I wanted to find, among 9 selenium-doped crystals that contain sulfur, one with a change in volume per atom of 1.117 % give or take 0.008 %. Each candidate was calculated in turn with Stillinger-Weber in LAMMPS.

For each candidate, the distance to the site's neighbours is known from earlier calculations and is shown below.

| candidate | crystal structure | defect | mean distance to neighbours (Å) |
|---|---|---|---|
| ZnCd5S6 | P3m1 | Se-doped, cell of 36 atoms | 2.53 |
| ZnCd2Hg3Te3S3 | Cm | Se-doped, cell of 36 atoms | 2.47 |
| Zn2CdHgS4 | R3m | Se-doped, cell of 32 atoms | 2.52 |
| ZnS | R3m | Se-doped, cell of 40 atoms | 2.42 |
| HgS | zinc blende | Se-doped, cell of 32 atoms | 2.61 |
| ZnCdHgS3 | Cm | Se-doped, cell of 36 atoms | 2.57 |
| CdS | P6_3mc | Se-doped, cell of 48 atoms | 2.59 |
| CdHgS2 | P6_3mc | Se-doped, cell of 32 atoms | 2.59 |
| Cd2HgS3 | P3m1 | Se-doped, cell of 36 atoms | 2.60 |

Among selenium-doped crystals that contain sulfur, a larger distance to the site's neighbours has mostly gone with a smaller change in volume per atom in earlier results. I relied on that when picking candidates.

1. The first candidate is Se-doped CdS, and its change in volume per atom comes out as 0.464 %.
2. To bring the value up, Se-doped ZnS is chosen for its smaller distance to the site's neighbours (2.42 Å). Result: 1.114 %.

This crystal is the one I was searching for.